Finding the pressure at which Zr3Al (Cu3Au type) reaches a target change in volume per atom

To locate the pressure at which Zr3Al (Cu3Au type) attains a change in volume per atom of -5.493 % within 0.400 %, we performed PET-MAD-S 1.6 calculations in UPET 0.3.1 at several settings. The setup permits computations at 2, 4, 6 and 8 GPa, and no further settings are included in the series.

At 4 GPa, the starting point of the search, the result is -4.427 %. Since the value is too high and a single point cannot indicate which way to proceed, a second run at 8 GPa follows. It gives -8.169 %. Drawing a straight line through the two most recent results, we estimate that the target is reached near 5.1 GPa. We therefore run at 6 GPa, the closest available setting, and obtain -6.375 %. No available setting meets the tolerance. The target of -5.493 % lies between the results for the neighbouring settings 4 GPa and 6 GPa, but neither comes close enough. The closer of the two is 6 GPa, with -6.375 %, and a straight line between the two results reaches the target at about 5.1 GPa.